Which biaxial strain in the (001) plane brings the volume per atom of GaNi2Bi (Pmn2_1) to 16.45 Å³, within 0.02 Å³? PBE calculations in VASP 6.6.1 are made at several settings to find out. The available settings are limited to -1.6, -0.8, 0, +0.8 and +1.6 %.

The search starts at 0 %, which gives 16.33 Å³. It is known that stretching a crystal usually gives it more volume. The value so far being too low, +0.8 % was chosen next and gave 16.44 Å³. This lies within the tolerance of the target, so the search ends.